For CdPt3 (Cu3Au type), the thickness of a film with (111) faces is varied until the mean nearest-neighbour distance reaches 2.807 Å within 0.002 Å. Each run is a PET-OMat-S calculation in UPET. No values are stored for settings other than 4.6, 6.9, 9.2 and 11.5 Å.

A first calculation at 4.6 Å yields 2.762 Å. Starting from an end of the range produced a value that was too low, so all remaining candidates lie on one side. Next in line is 6.9 Å, with a result of 2.802 Å. Since the direction was right but the step too small, 11.5 Å comes next, with 2.819 Å. With the target somewhere between 6.9 Å and 11.5 Å, the next choice is 9.2 Å, which gives 2.806 Å. This is within the tolerance, so the search ends here.